The question addressed here is which of 11 crystals of three elements has a band gap of 6.98 eV, within 0.10 eV. The band gap is calculated for one candidate at a time with M06-2X in VASP 6.6.1. The atomic positions and cell shapes were taken from earlier relaxations carried out with r2SCAN.

Each candidate's mean atomic mass has been determined previously and is shown below.

| candidate | structure | mean atomic mass (u) |
|---|---|---|
| WSnO5 | C2 | 54.6 |
| ZnGeN2 | Pna2_1 | 41.5 |
| Al5GaN6 | P3m1 | 24.1 |
| Zn3Se2S | P3m1 | 64.4 |
| Zn2SO | Pmc2_1 | 44.7 |
| Hg3Se2S | P3m1 | 132.0 |
| Al5GaSb6 | P3m1 | 77.9 |
| Al5GaP6 | P3m1 | 32.5 |
| Cd3Se2S | P3m1 | 87.9 |
| AlAgO2 | P6_3/mmc | 41.7 |
| Al5GaAs6 | P3m1 | 54.5 |

Earlier results for crystals of three elements show that those with a higher mean atomic mass mostly have a smaller band gap, and this tendency guides the choice of candidates.

1. The search begins with Al5GaAs6, for which the calculation gives 4.12 eV.
2. Because this value is below the target, the next calculation concerns Al5GaN6, whose mean atomic mass is lower, at 24.1 u. It returns 7.03 eV.

With this value the search is complete, as this crystal meets the requirement.